### Search of crystals that contain indium for a given band gap

This search looks for a crystal among 11 crystals that contain indium whose band gap comes to 1.324 eV, to within 0.090 eV. Each is calculated in turn with HSE06@PBE in GPAW. Structures were relaxed beforehand with PBE.

Mean atomic mass, already available, per candidate:

| candidate | structure | mean atomic mass (u) |
|---|---|---|
| InAlN2 | P-6m2 | 42.45 |
| AlIn3AsP3 | R3m | 67.41 |
| InGaZnO4 | R3m | 44.85 |
| AlIn3N4 | C2/m | 53.43 |
| NbInO4 | Pban | 45.29 |
| InTl2SbS4 | I-42m | 96.70 |
| Al3GaIn4N8 | Cm | 45.13 |
| Ga2In3As2P3 | Imm2 | 72.67 |
| Al4Ga3InN8 | P-4 | 34.00 |
| Al3Ga2InN6 | Pm | 34.94 |
| Al2Ga2InAs5 | Cm | 68.28 |

Earlier results for crystals that contain indium show that a higher mean atomic mass mostly comes with a smaller band gap. This guides the choice of candidate.

First candidate: Ga2In3As2P3. Band gap: 0.762 eV. Result too low. Next candidate Al2Ga2InAs5, mean atomic mass 68.28 u, lower than before. Result 1.206 eV. From a linear estimate, the target lies at a mean atomic mass of about 67.11 u. AlIn3AsP3 has 67.41 u and yields 1.408 eV. Match found after three runs: this is the crystal that was sought.